**Worked exercise: searching crystals that contain oxygen for a given mean nearest-neighbour distance**

Among 12 crystals that contain oxygen, one with a mean nearest-neighbour distance of 2.42 Å, within 0.02 Å, is to be found. Candidates are calculated one by one with PBEsol in VASP 6.6.1. The following table gives the known mean atomic mass of each candidate.

```
candidate,mean atomic mass (u)
BaFeSn2O6 (P4/mmm),52.7
MgZn5O6 (C222),37.3
TiGeN2O (Cm),32.9
Mg3Mn4O7 (Immm),28.9
Zn2SnO4 (Cmmm),44.8
Hf2SiGeO8 (I-4m2),48.8
SrHf2PbO6 (P-6m2),74.8
KSrHfBiO6 (F-43m),61.0
ScPb2AsO6 (Fm-3m),63.0
LuNbO4 (P-4m2),55.3
LaCuSeO (P4/nmm),74.4
CaBeO2 (I-42d),20.3
```

Among crystals that contain oxygen, a higher mean atomic mass mostly goes with a larger mean nearest-neighbour distance, according to earlier results. This helps us choose the next candidate.

1. A calculation for CaBeO2 comes first and yields 1.83 Å.
2. The result is below the target. The next candidate should have a higher mean atomic mass, so we take LaCuSeO (74.4 u) and obtain 2.42 Å.

The result fits the target of 2.42 Å, so this is the crystal we wanted. In all, the search took two runs.